## Tuning the uniaxial stress of HfAl3 (I4/mmm) by strain along [001] under uniaxial stress

Runs with PBEsol in VASP search for the strain along [001] under uniaxial stress that brings the uniaxial stress of HfAl3 (I4/mmm) to 3.73 GPa, within 0.40 GPa. Runs are possible only at -2, -1, +1 and +2 %.

Starting at -2 % yields -3.97 GPa. Because more stretching needs more tensile stress, a value that is too low calls for a move toward +1 %. There the result is 1.92 GPa. A straight line through the last two runs reaches the target near +1.9 %. The nearest available setting is +2 %, which gives 3.82 GPa. This lies within the tolerance. Done in three runs.